At which biaxial strain in the (100) plane does the band gap of NbBr4 (C2/m) reach 2.449 eV, within 0.005 eV? Calculations with PBE0 in VASP answer this. All calculations use structures relaxed earlier with r2SCAN+D3(BJ). Runs can be performed at 0, +1.5, +3 and +4.5 % and at no other setting.

The search begins at +1.5 %, giving 2.483 eV.

Too high. One run gives no direction, so a second is made at +3 %: 2.449 eV. The result is within the tolerance, so the search stops here, after two runs.